The biaxial strain in the (0001) plane at which the minimum direct gap of AlGaIn2O6 (P-6m2) equals 2.12 eV within 0.01 eV is sought. Calculations are carried out with PBE in GPAW. Relaxed structures from PBEsol served as input for the calculations reported here. The available settings are limited to -0.5, 0, +0.5 and +1 %, and no runs are possible at other values.

At 0 %, a value of 2.19 eV is obtained in the first run. The result is too high, and one run does not show which way the setting should be changed. A second run is therefore made at -0.5 %, giving 2.23 eV. The last two runs are joined by a straight line, which meets the target at roughly +0.87 %. A run at +1 %, the nearest available setting, yields 2.12 eV. This is within the tolerance around the target of 2.12 eV, and the search is ended after three runs.